Solution: tuning the density of ZrO2 (P2_1/c) through the share of Zr replaced by W

Here I determine the share of Zr replaced by W at which ZrO2 (P2_1/c) reaches a density of 7.200 g/cm³, within 0.300 g/cm³, by calculation with PBEsol in VASP. The settings available to me are 0, 25, 50, 75 and 100 %, and nothing in between.

Starting at 0 %, I get 5.856 g/cm³.

I began with the setting at the end of the range. The value there is too low, so the remaining candidates all lie on one side, and I continue with 25 %, which gives 7.171 g/cm³.

This is within the tolerance, so the search ends here after two runs.